### The minimum direct gap of YGaN2 (P3m1) and the biaxial strain in the (0001) plane needed to hit the target

To see where the minimum direct gap of YGaN2 (P3m1) comes to 1.369 eV within 0.040 eV, I varied the biaxial strain in the (0001) plane and calculated each case with PBE in CP2K. Any run I do has to be at one of -2.4, -1.2, 0, +1.2 and +2.4 %, as no other settings are possible.

Starting at 0 %, I got a value of 1.014 eV. That is too low, and from one run I couldn't tell which way to go, so I tried −1.2 % next. It gave 1.274 eV. The direction was right but the step too small, so the next run was at −2.4 %, which gave 1.381 eV. That falls within the tolerance, so I did not need further runs. It took three runs in all. Interpolating between the runs, exactly 1.369 eV would be reached at about −2.27 %.